## Finding a given shear modulus among crystals that contain indium

The question is which of 15 crystals that contain indium has a shear modulus of 29 GPa, within 4 GPa. The shear modulus is calculated with MACE-MPA-0+D3(BJ) in MACE 0.3.16, one candidate at a time. Earlier calculations already give the mean nearest-neighbour distance of every candidate. They are listed below.

```
candidate             mean nearest-neighbour distance (Å)
AlGa2In9Se12 (P31m)                                2.6088
GaIn3Sb4 (P-43m)                                   2.7273
AlGaInSb3 (P3m1)                                   2.6778
AlGaInAs3 (P3m1)                                   2.4791
Al3In3Sb5As (Pmm2)                                 2.6611
AlIn7N8 (Cm)                                       2.0778
YScInN3 (P3m1)                                     2.3205
YSc2InN4 (R3m)                                     2.3001
Lu2GaInO6 (P-6m2)                                  2.0570
Ga3In9Te2Se9S (P31m)                               2.6189
In4PN3 (P-43m)                                     2.2262
GaInTeSe (P-3m1)                                   2.6315
AlInO3 (R32)                                       1.9749
YScIn2N4 (C2/m)                                    2.2930
GaIn3Te2S2 (P3m1)                                  2.6348
```

For crystals that contain indium, earlier results show a lower shear modulus mostly in those with a larger mean nearest-neighbour distance. The search follows this.

The first candidate is AlGaInSb3, with a shear modulus of 22 GPa.

Too low. I moved to a smaller mean nearest-neighbour distance with GaInTeSe (2.6315 Å), which gives 12 GPa.

Contrary to expectation from mean nearest-neighbour distance, the result for GaInTeSe lies further from the target. The search continues with another candidate. Since the value is too low, the next choice is AlGa2In9Se12, whose mean nearest-neighbour distance is smaller at 2.6088 Å. The result is 16 GPa.

Since the value is too low, the next choice is AlGaInAs3, whose mean nearest-neighbour distance is smaller at 2.4791 Å. The result is 28 GPa.

So this crystal is the one that was wanted, and no further candidates need to be checked.